**The biaxial strain in the (0001) plane at which MnSnN2 (P3m1) attains a chosen in-plane stress**

The aim here is to find the biaxial strain in the (0001) plane at which MnSnN2 (P3m1) has an in-plane stress of 2.69 GPa to within 0.30 GPa. We address this with rev-vdW-DF2 in VASP. Runs are available at -1.5, -0.75, +0.75 and +1.5 % and at no other settings.

At -0.75 %, the starting point, the result is -1.87 GPa.

The value so far is too low. Since more stretching needs more tensile stress, the next run moved to +1.5 %, which gave 3.61 GPa.

Between -0.75 % and +1.5 % the result passes the target. A run at +0.75 %, within that range, gives 1.88 GPa.

The target of 2.69 GPa is bracketed by the results for +0.75 % and +1.5 %, adjacent settings, but both miss the tolerance. The best available choice is +0.75 %, giving 1.88 GPa. Drawing a straight line between the two results, the target would be reached at about +1.10 %.